This brief searches 11 crystals that contain yttrium for one whose bulk modulus is 166.0 GPa, to within 4.0 GPa. Each candidate is calculated in turn with PET-OMat-S, using UPET.

The table lists the formation energy of each candidate, taken from earlier calculations.

```json
[
  {"candidate": "CaYAl8", "structure": "Cmmm", "formation energy (eV/atom)": -0.2178},
  {"candidate": "Y3Sc2InN6", "structure": "Cm", "formation energy (eV/atom)": -1.4685},
  {"candidate": "Y2Al3GaN6", "structure": "P1", "formation energy (eV/atom)": -1.3204},
  {"candidate": "GdYPt2Pb2", "structure": "R3m", "formation energy (eV/atom)": -0.8146},
  {"candidate": "Y3Sc3AlN7", "structure": "R3m", "formation energy (eV/atom)": -1.6878},
  {"candidate": "Y2Sc3InSb6", "structure": "Cm", "formation energy (eV/atom)": -0.7779},
  {"candidate": "YScAlGaN4", "structure": "Pm", "formation energy (eV/atom)": -1.2331},
  {"candidate": "Y2AlGaCo8", "structure": "Cmmm", "formation energy (eV/atom)": -0.2507},
  {"candidate": "YZrCu2Ru2", "structure": "P3m1", "formation energy (eV/atom)": -0.2511},
  {"candidate": "YPd4B", "structure": "P6/mmm", "formation energy (eV/atom)": -0.6303},
  {"candidate": "Y2AlN3", "structure": "I4/mmm", "formation energy (eV/atom)": -1.3473}
]
```

Earlier results for crystals that contain yttrium show that those with a higher formation energy mostly have a lower bulk modulus. This guides the choice of candidates.

Calculating Y2Sc3InSb6 first gives a bulk modulus of 56.1 GPa. To bring the value up, the search moves to a lower formation energy. With −1.6878 eV/atom, Y3Sc3AlN7 is chosen, and it gives 174.4 GPa. A linear estimate based on the last two results points to a formation energy of about −1.6232 eV/atom, and Y3Sc2InN6, the nearest remaining candidate at −1.4685 eV/atom, yields 165.0 GPa. The result is close enough to 166.0 GPa, so this crystal is the one the search was looking for.